### A search over thickness of a film with (100) faces for a given band gap in MgSiO3 (C2/m)

The aim here is a band gap of 3.323 eV for MgSiO3 (C2/m), accurate to 0.006 eV, and the setting to vary is the thickness of a film with (100) faces. All runs use PBEsol in Quantum ESPRESSO. It is worth stating the constraint explicitly: the only settings available for runs are 5.2, 10.3, 15.5 and 20.7 Å.

At 15.5 Å, the starting point, the result is 3.308 eV. The value is below the target. With a single point the direction is not yet known, so a second run follows at 5.2 Å. It gives 2.964 eV. The step led away from the target, so we switch to 20.7 Å on the other side, which gives 3.324 eV. This is within the tolerance, and the search is complete after three runs.